Looking through films with (0001) faces that contain oxygen for a wanted electron affinity

Which of 9 films with (0001) faces that contain oxygen has an electron affinity of 4.274 eV, within 0.200 eV? The electron affinity is calculated with LDA in GPAW, one candidate at a time. These calculations use geometries relaxed earlier with PBE. Table of band gaps for the candidates, taken from earlier calculations:

| candidate | crystal structure | film | band gap (eV) |
|---|---|---|---|
| MgGeO3(0001) | R-3 | 4.6 Å | 3.21 |
| Al2O3(0001) | R-3c | 13.1 Å | 4.77 |
| Cu3AgO2(0001) | – | 12 Å, O at the surface | 0.79 |
| SiO2(0001) | P3_221 | 11.0 Å | 3.56 |
| SnO2(0001) | P3_221 | 10.6 Å | 1.63 |
| Ga2O3(0001) | R-3c | 4.5 Å | 2.22 |
| AlGaO3(0001) | R-3 | 8.9 Å | 3.43 |
| GeO2(0001) | P3_221 | 5.8 Å | 1.96 |
| Cu6Ag2SeO3(0001) | – | 12 Å, Se at the surface | 0.90 |

Earlier results for films with (0001) faces that contain oxygen show that those with a larger band gap mostly have a smaller electron affinity. Used this to choose the next candidate.

Began with AlGaO3(0001) and got 3.459 eV. That is below the target. Moved to a smaller band gap with MgGeO3(0001), at 3.21 eV. Result: 2.216 eV. The result for MgGeO3(0001) runs counter to the rule and away from the target, which shows the band gap is not all that matters. The search goes on. Result below target. Next candidate GeO2(0001), whose band gap of 1.96 eV is smaller. It gives 6.534 eV. The last two results, joined by a straight line, meet the target at a band gap of about 2.61 eV. Of the remaining crystals, Ga2O3(0001) (2.22 eV) is closest. It gives 4.353 eV. Match found: this is the crystal that was looked for. Search closed.